**Adjustment of shear strain between [001] and [100] to set the mean nearest-neighbour distance of Ti3Co2Cu (P4/mmm)**

For Ti3Co2Cu (P4/mmm), the shear strain between [001] and [100] is adjusted until the calculated mean nearest-neighbour distance lies within 0.001 Å of 2.558 Å. All runs use HSE06 in the unnamed code. Only the settings 0, +0.75, +1.5 and +2.25 % can be computed.

At 0 % the calculation yields 2.565 Å. With +0.75 %, the next run gives 2.558 Å. This setting was chosen because the first run, made at the outermost available setting, gave a value above the target, which leaves settings on one side only. With this result the target of 2.558 Å is reached within the tolerance, and the search stops.